For La2AlFeO6 (P4/mmm), the question is which pressure gives a volume per atom of 11.06 Å³, within 0.02 Å³. Calculations with PBE, run in VASP, are used to answer it. For this question, results exist at 0, 1.5, 3, 4.5 and 6 GPa only.

The first run, at 0 GPa, gives 11.26 Å³. The value so far is too high. Since pressure lowers the volume per atom, the next setting to try is 1.5 GPa, which gives 11.18 Å³. Since the last step helped but fell short, we move further, to 3 GPa, where the value is 11.09 Å³. Going on in the same direction, the next calculation is at 4.5 GPa. It gives 11.01 Å³. Here the target falls in a gap. The results for the neighbouring settings 3 GPa and 4.5 GPa lie on either side of 11.06 Å³, and neither is within the tolerance. The nearest is 3 GPa, which gives 11.09 Å³. A linear estimate between the two places the target at roughly 3.6 GPa.